Using r2SCAN+D3(BJ) in VASP 6.6.1, we determine the strain along [001] under uniaxial stress at which SiGe3C4 (P-43m) attains a mean nearest-neighbour distance of 1.9287 Å, to within 0.0005 Å. We compute this quantity only at -1, 0, +1 and +2 %.

The search begins at +1 %, which yields 1.9251 Å. So far the value is too low. The known trend that stretching a crystal usually moves its atoms apart points toward +2 %, and the run there produces 1.9287 Å. This result lies within the tolerance, and the search ends.